## Which of the crystals that contain bromine has the wanted volume per atom

Let us find, among 11 crystals that contain bromine, one whose volume per atom is 32.5 Å³ within 0.6 Å³. We calculate the candidates one by one with SevenNet-l3i5 in SevenNet. To guide the choice, we use the mean atomic mass, which is known for all candidates:

```
candidate                   mean atomic mass (u)
Cs2TiI3Br3 (R3m)                          103.79
Cs2AuPBr6 (P4/mmm)                         97.32
Mg4CBr4 (I4/mmm)                           47.65
LiPbBr3 (cubic perovskite)                 90.77
Rb2KTi3P3Br6 (P-62m)                       61.73
Cs2InPBr6 (P4/mmm)                         89.10
RbAgBr2 (P-3m1)                            88.29
Cu2IBr (Pmc2_1)                            83.47
BaAsBr (Cc)                                97.39
Mg4AsBr5 (P-62m)                           57.17
K3BrCl2 (Immm)                             44.68
```

Among crystals that contain bromine, a higher mean atomic mass has mostly gone with a larger volume per atom in earlier results, which tells us where to look. We start with Cs2TiI3Br3, which gives 42.0 Å³. Since the result exceeds the target, the next candidate has a lower mean atomic mass. This is Rb2KTi3P3Br6 (61.73 u), which gives 30.2 Å³. Since the result is too low, Cu2IBr comes next. Its mean atomic mass of 83.47 u is higher. The calculation gives 25.7 Å³. Contrary to what we expected, Cu2IBr is further from the target. Clearly, more than the mean atomic mass matters. Being below the target, the result points to a higher mean atomic mass. For BaAsBr (mean atomic mass 97.39 u), the calculation gave 34.3 Å³. A straight line through the last two results puts the target at a mean atomic mass of about 94.48 u. Of the remaining candidates, Cs2AuPBr6 comes nearest (97.32 u), and it gives 32.9 Å³. This crystal fits the target, and the search is done.